Which of 11 crystals of space group P-1 that contain oxygen has a Young's modulus of 67.5 GPa, to within 8.0 GPa? We calculate the Young's modulus for one candidate at a time, using MACE-MPA-0 in MACE.

From earlier calculations we have the formation energy for each candidate. These values are shown below.

```
candidate	formation energy (eV/atom)
TiTa2NbO8	-2.853
In2PO5	-2.016
LaB2BrO4	-2.826
SiGe2SnO8	-1.985
ZnAl3GaCdO8	-2.316
ZrTiSiSnO8	-2.703
Ti2GeSnO8	-2.451
CsKTl2O2	-1.033
MgGe2O5	-2.080
BiSbAs2O10	-1.246
KBaNaSnO4	-1.888
```

Earlier results for crystals of space group P-1 that contain oxygen show that formation energy and Young's modulus mostly move in opposite directions, so that a higher formation energy tends to go with a smaller value of Young's modulus. We use this to guide the choice among the candidates.

The search opens with CsKTl2O2, whose Young's modulus is 23.6 GPa. We are below the target and therefore move to a lower formation energy. For BiSbAs2O10, at -1.246 eV/atom, we find 73.5 GPa. This is the crystal we were looking for, and it took two runs to find it.